Calculations with optB86b-vdW in VASP are made, candidate by candidate, to find which of 9 crystals that contain chromium reaches a maximum atomic spin moment of 2.417 μB within 0.030 μB. The volume per atom of each candidate is known from earlier calculations and is listed below.

| candidate | structure | volume per atom (Å³) |
|---|---|---|
| ZnCrFeNi | P4mm | 12.395 |
| TaCrN2 | P4/mmm | 9.865 |
| CrN | rock salt | 8.698 |
| Cr2FeS4 | spinel | 17.200 |
| TaCrC2 | P4/mmm | 10.210 |
| Cr2TlCo | Heusler | 15.031 |
| Cr2GaCo | Heusler | 12.353 |
| TiCrN2 | P4/mmm | 9.133 |
| CrFeNiCu | P4mm | 11.141 |

Earlier results for crystals that contain chromium show that those with a larger volume per atom mostly have a larger maximum atomic spin moment. For crystals that contain chromium, this is used to guide the choice. The maximum atomic spin moment of TiCrN2, taken first, comes out as 2.352 μB. A larger volume per atom is sought because the last value is too low. The candidate TaCrN2 (9.865 Å³) is taken and gives 2.401 μB. The target of 2.417 μB is met, so this is the crystal that was looked for.